Tuning the mean nearest-neighbour distance of NbMoS4 (single layer) by means of the biaxial strain in its plane

This workflow searches for the biaxial strain in its plane that brings the mean nearest-neighbour distance of NbMoS4 (single layer) to 2.448 Å (tolerance 0.001 Å). Each run is a GFN1-xTB calculation in tblite. The permitted settings are fixed at 0, +1, +2 and +4 %, and no other values can be requested.

A first calculation at 0 % returns 2.434 Å.

Because stretching a crystal usually moves its atoms apart and the current value is too low, the workflow selects +1 % as the next setting. It returns 2.441 Å.

Drawing a straight line through the two most recent points suggests about +2.0 %. The closest setting that can be used is +2 %, yielding 2.448 Å.

The result is close enough to 2.448 Å, and the search stops here after three runs.